The question is at which biaxial strain in the (001) plane the volume per atom of LiNbO3 (C2/m) reaches 12.03 Å³, within 0.02 Å³. I answered it with PBEsol calculations in VASP 6.6.1. We can only run the calculations at -0.5, 0, +0.5 and +1 %.

Run one, at 0 %: 11.90 Å³. The value so far is too low. Since stretching a crystal usually gives it more volume, the next run was +0.5 %, which gave 12.04 Å³. That is within the tolerance of the target, so the search ends here.